Calculations with PBE in VASP 6.6.1 are made one candidate at a time to find which of 12 crystals that contain magnesium has a mean nearest-neighbour distance of 1.500 Å, within 0.040 Å. For every candidate, the mean atomic mass is known in advance, as listed here.

| candidate | structure | mean atomic mass (u) |
|---|---|---|
| Mg2ZnCdTe4 | Cm | 92.10 |
| Mg2HgSe3 | P-3m1 | 81.02 |
| Mg2CuAg | P4/mmm | 55.01 |
| MgGa2N2 | R-3m | 38.35 |
| SrMgC2O6 | Pmc2_1 | 23.19 |
| MgTiCu2O4 | C2/m | 32.91 |
| MgZnMo2O8 | P2 | 34.13 |
| SrMgZnN2 | P2/c | 41.06 |
| CaMg2Bi2 | P-3m1 | 101.33 |
| Mg4SiSnO8 | P2/m | 26.57 |
| MgAl2 | Cmcm | 26.09 |
| Mg2Zn3O5 | R3m | 32.47 |

As a guide, earlier data on crystals that contain magnesium show that the mean nearest-neighbour distance is mostly larger for those whose mean atomic mass is higher. The search starts with Mg2Zn3O5, which gives 1.994 Å. Too high. Moving to a lower mean atomic mass, the next candidate is SrMgC2O6 (23.19 u), with a result of 1.499 Å. This lies inside the tolerance, which identifies this crystal as the one sought.